Finding the thickness of a film with (101) faces that gives NaGaTe2 (I4/mcm) a target electron affinity

For NaGaTe2 (I4/mcm), the electron affinity should come to 3.97 eV, within 0.02 eV. Calculations with r2SCAN in VASP determine the thickness of a film with (101) faces needed. All structures were taken after a relaxation with PBEsol. Calculations are available only at the following settings: 7.8, 10.4, 13 and 15.5 Å.

At 15.5 Å, the result is 4.19 eV. Starting at an extreme setting gave a value above the target. The remaining candidates therefore all lie on one side, and 13 Å is tried next. The result is 4.10 eV.

The last step went the right way but not far enough, so 7.8 Å comes next. It gives 3.81 eV. The runs at 7.8 Å and 13 Å lie on either side of the target. At 10.4 Å, in between, we obtain 3.97 eV. With this value inside the tolerance, no further runs are needed.